Searching crystals that contain lithium for a chosen Fermi velocity

The search ran over 9 crystals that contain lithium, looking for a Fermi velocity of 4.60 ×10⁵ m/s within 0.10 ×10⁵ m/s. Candidates were calculated one after another with PBE+SOC in Elk. Before any of this, the crystal structures had been relaxed with PBEsol. For every candidate the mean atomic mass was on hand from the start, listed in the table below.

| candidate | structure | mean atomic mass (u) |
|---|---|---|
| LiRuPb2 | Heusler | 130.6 |
| LiIn2Ru | Heusler | 84.4 |
| Li3Cd | Fm-3m | 33.3 |
| LiCu2 | P6/mmm | 44.7 |
| Li3Ag | Fm-3m | 32.2 |
| Li3Au | Fm-3m | 54.4 |
| LiGa2Ru | Heusler | 61.9 |
| LiY2Ru | Heusler | 71.5 |
| Li3Zn | Fm-3m | 21.5 |

We relied on a trend from earlier results for crystals that contain lithium: a higher mean atomic mass mostly came with a lower Fermi velocity.

We picked Li3Au to start with, and it came out at 7.16 ×10⁵ m/s.

To bring the value down, the next pick had a higher mean atomic mass. It was LiIn2Ru, whose mean atomic mass was 84.4 u, and the result was 6.41 ×10⁵ m/s.

It was too high, so we went for a crystal with a higher mean atomic mass. That was LiRuPb2, at 130.6 u, and it came out at 4.62 ×10⁵ m/s.

That matched the target of 4.60 ×10⁵ m/s, and the search ended after three runs.